**Search over biaxial strain in the (001) plane for a target in-plane stress in K2MnF4 (I4/mmm)**

Calculations with SevenNet-l3i5+D3(BJ) in SevenNet 0.13.0 were used to establish at which biaxial strain in the (001) plane the in-plane stress of K2MnF4 (I4/mmm) comes to 0.81 GPa, with a tolerance of 0.08 GPa. No settings other than -1, -0.5, +0.5 and +1 % are accessible in the calculations.

The first run, at +0.5 %, gave 0.41 GPa. Because more stretching needs more tensile stress, a result that is too low indicates on which side the next setting lies. +1 % was therefore run, giving 0.79 GPa. With this result inside the tolerance, the search was concluded after two runs.